Matching a required electron affinity among sheets that contain bromine

Which of 13 sheets that contain bromine has an electron affinity of 4.49 eV, within 0.06 eV? The electron affinity is calculated with rev-vdW-DF2 in VASP, one candidate at a time.

The following table lists the mean nearest-neighbour distance for every candidate, taken from earlier calculations.

| candidate | form | mean nearest-neighbour distance (Å) |
|---|---|---|
| CdBr2 | parallel, Br over a deeper Br | 2.8027 |
| CrBrO | 2 layers | 2.1400 |
| CrBr3 | 2 layers | 2.5025 |
| CoBr2 | single layer | 2.5666 |
| AlTlBr4 | 2 layers | 2.6270 |
| PbBr2 | 3 layers | 3.0520 |
| Sn2AsBr | 2 layers | 2.7806 |
| MoBr2O2 | 2 layers | 2.0386 |
| CrSBr | 2 layers | 2.4216 |
| BiBrO | single layer | 2.6235 |
| CrGaS2Br2 | single layer | 2.4521 |
| BiBr3 | single layer | 2.8923 |
| SnPbBr4 | single layer | 3.0213 |

The search is guided by a trend seen in earlier results for sheets that contain bromine: where the mean nearest-neighbour distance is larger, the electron affinity is mostly smaller.

Starting with CrGaS2Br2, the result is 5.64 eV.

The value is too high. With a larger mean nearest-neighbour distance of 3.0213 Å, SnPbBr4 is next and gives 4.42 eV.

To raise the result, a crystal with a smaller mean nearest-neighbour distance is taken: BiBr3 (2.8923 Å). Its result is 4.41 eV.

Against the rule of thumb, BiBr3 moved the result away from the target. The mean nearest-neighbour distance alone does not decide the outcome. Since the value lies below the target, CdBr2 is chosen next for its smaller mean nearest-neighbour distance of 2.8027 Å. It yields 4.46 eV.

Its result meets the target of 4.49 eV within the tolerance, and the search among the crystals ends.